# Tuning the pressure to reach a chosen lattice parameter c for YAlInN3 (I4mm)

We wanted to find the pressure at which the lattice parameter c of YAlInN3 (I4mm) came to 13.06 Å, within 0.01 Å, and answered this with LDA calculations in CP2K 2026.2. Runs could be carried out only at 0, 2.5, 5, 7.5 and 10 GPa, so the search was restricted to these settings.

Starting at 10 GPa, we found 13.03 Å.
Given a value that was too low, and given that pressure usually shortens the lattice parameters, the search moved to 7.5 GPa. The calculation returned 13.06 Å.
The result was close enough to 13.06 Å, within the tolerance, and the search stopped here.